The pressure at which ZrPbN2 (P3m1) reaches a set minimum direct gap

This section looks for the pressure that gives ZrPbN2 (P3m1) a minimum direct gap of 1.25 eV, within 0.02 eV. All runs use HSEsol in VASP 6.6.1. Before these calculations, all structures were relaxed with PBE+D3(BJ). Calculations are available only at 0, 1.5, 3, 4.5 and 6 GPa.

A first calculation at 0 GPa yields 1.63 eV. A value that is too high came from the first run. That run used a setting at the end of the range. The remaining candidates all lie on one side. 1.5 GPa comes next. The result is 1.48 eV. A linear estimate from the last two runs puts the target near 3.8 GPa. The closest setting that can be used is 4.5 GPa. The run there gives 1.26 eV. The result matches the target of 1.25 eV within the tolerance. No further run is needed.